Which biaxial strain in the (100) plane gives the mean nearest-neighbour distance we want for Pt2Se3S (Cm)

We want the biaxial strain in the (100) plane at which Pt2Se3S (Cm) has a mean nearest-neighbour distance of 2.4391 Å, to within 0.0010 Å. To find it we run LDA in SIESTA 5.4.2 at several settings. Calculations can be done at -1.6, -0.8, 0, +0.8 and +1.6 %, and at no other setting.

At 0 % the result is 2.4470 Å. The current result is too high. It helps to recall that stretching a crystal usually moves its atoms apart. Following that, we moved to −1.6 %, with a result of 2.4355 Å.

A linear estimate from the last two runs points to about −1.10 %. We run at the closest available setting, −0.8 %, and get 2.4411 Å. Between the neighbouring settings −1.6 % and −0.8 % the result passes through 2.4391 Å, but neither run lands within the tolerance. The nearest is −0.8 % with 2.4411 Å. A straight line between the two results puts the crossing at about −1.09 %. No setting is found.